This section looks for the pressure at which the lattice parameter c of PtSi (Pnma) is 5.808 Å, within 0.004 Å. All runs use LDA in SIESTA. Calculations can be carried out only at the following settings: 0, 3, 6 and 12 GPa.

At 0 GPa, the first run gives 5.894 Å. Because pressure usually shortens the lattice parameters, a value that is too high indicates which side to search next. The choice is 3 GPa, giving 5.870 Å.

The last two runs, joined by a straight line, put the target near 10.8 GPa. 12 GPa is the closest available setting and gives 5.807 Å. This meets the target of 5.808 Å within the tolerance, and no further runs are needed after three runs.